**Finding the right formation energy among crystals that contain aluminium**

Among 11 crystals that contain aluminium, is there one whose formation energy comes to -1.44 eV/atom, within 0.06 eV/atom? The formation energy of each candidate is worked out in turn, using PBEsol in VASP. Previous calculations supply the mean nearest-neighbour distance of all the candidates, gathered in the table below.

| candidate | structure | mean nearest-neighbour distance (Å) |
|---|---|---|
| AlIn4As3P2 | R3m | 2.5321 |
| Y4AlGaN6 | R3 | 2.0453 |
| AlGa5As6 | P31m | 2.4494 |
| Sc2Nb2Al3GaSb4 | Cm | 2.8115 |
| AlIn6As2P5 | I4mm | 2.6254 |
| AlSbAs2 | P-4m2 | 2.5464 |
| YSc2Al2N5 | Immm | 2.1325 |
| ZrHf3Al2C2 | P3m1 | 2.4367 |
| Al5Cd2 | I4/mmm | 2.8748 |
| AlBSbAs | Pm | 2.2732 |
| LaSc2AlO6 | Pmn2_1 | 1.9524 |

Previous results for crystals that contain aluminium suggest a useful rule: where the mean nearest-neighbour distance is larger, the formation energy is mostly higher too. The search makes use of this.

Beginning with Al5Cd2, we obtain a formation energy of 0.08 eV/atom. The last result is too high. Going to a smaller mean nearest-neighbour distance means ZrHf3Al2C2, with 2.4367 Å, and its result is -0.74 eV/atom. A straight line through the last two points suggests a mean nearest-neighbour distance near 2.0627 Å. Of those left, Y4AlGaN6 (2.0453 Å) comes closest, and yields -1.33 eV/atom. Joining the last two results with a straight line gives a mean nearest-neighbour distance of about 1.9723 Å for the target, and among the remaining crystals LaSc2AlO6 (1.9524 Å) lies nearest. Its result is -3.31 eV/atom. The search ends here without a match. Judging by the results so far and the rule that steered the search, the crystal we are after should have a mean nearest-neighbour distance between 1.9524 Å and 2.0453 Å, yet none of the candidates still untried falls in that window. The nearest result came from Y4AlGaN6, at -1.33 eV/atom.